At which biaxial strain in its plane does the work function of In2Te3 (single layer) reach 5.121 eV, give or take 0.010 eV? Calculations with PBE+D2 in Quantum ESPRESSO can answer that. The structures themselves were not relaxed in these calculations. That step had been done earlier with PBEsol. The possible settings are -2, -1, 0, +1 and +2 %. Runs at other values are not an option.

The search opens at -1 %, with a result of 5.203 eV. The value is above the target, and it is not yet clear which way the setting should change. At -2 % the result is 5.122 eV. This meets the target of 5.121 eV within the tolerance, so no further runs are needed. In all, the search took two runs.